Calculations with r2SCAN in the unnamed plane-wave code are used to find the share of K replaced by Rb at which the density of KF (rock salt) comes to 2.86 g/cm³, to within 0.07 g/cm³. Calculations are available only at 0, 16.7, 66.7, 83.3 and 100 %.

At 83.3 %, the starting point, the calculation gives 3.69 g/cm³. This is above the target. As a single run does not show which direction to take, a second run is made at 66.7 %. It gives 3.49 g/cm³. The last two results, joined by a straight line, point to about 14 %. The nearest available setting is used, at 16.7 %, and gives 2.82 g/cm³. This satisfies the tolerance. The search therefore ends, having required three runs in total.